### The biaxial strain in the (001) plane that gives AsPO4 (Pnma) a chosen effective hole mass

The task is to find the biaxial strain in the (001) plane that brings the effective hole mass of AsPO4 (Pnma) to 3.07 mₑ, within 0.04 mₑ. Each run uses PBE+rVV10L in VASP 6.6.1. The calculations use crystal structures relaxed beforehand with another method, PBE+D3(BJ). Only the settings -2.4, -1.6, -0.8 and 0 % are available for this search.

A first run at -0.8 % returns 2.80 mₑ. The value is too low, and a single run gives no direction, so the next run uses -2.4 %. It yields 2.38 mₑ.

A straight line through the last two runs reaches the target at about +0.23 %. The nearest available setting is 0 %, and it gives 3.10 mₑ. This meets the target of 3.07 mₑ within the tolerance, so no further run follows.